Here the candidates are 15 crystals that contain bromine, and the target is a density of 5.678 g/cm³ within 0.100 g/cm³. We compute it with r2SCAN in the unnamed code for one crystal at a time. As a guide we use the mean atomic mass, known for all candidates and listed below.

```
candidate            mean atomic mass (u)
CsMgBr3 (P6_3/mmc)                     79
Cs2PbI5Br (I4mm)                      132
Na2OsBr6 (Fm-3m)                       80
Y2BiSb3Br2O8 (I4mm)                    65
CsCaBr3 (P6_3/mmc)                     83
RbCuAgBr4 (I-4m2)                      82
Ta2Br (C2/m)                          147
Cs2Pb2I3Br3 (Pmmm)                    130
Pb5Br8Cl2 (P4/n)                      116
Ag2Br3 (R-3c)                          91
MgSn2Br6 (P-31m)                       82
CsBr (CsCl type)                      106
KFeBr4 (P4/mmm)                        69
Cs2WBr3Cl3 (R-3m)                      88
KLi3Tl2I3Br3 (Cm)                      91
```

For crystals that contain bromine, earlier results suggest a simple rule: a higher mean atomic mass usually means a higher density. We let this rule steer the search.

We start with KFeBr4 and obtain 3.250 g/cm³. With the value too low, the next choice is Ag2Br3, which has a higher mean atomic mass of 91 u and gives 5.720 g/cm³. This crystal matches the target of 5.678 g/cm³, and the search ends after two runs.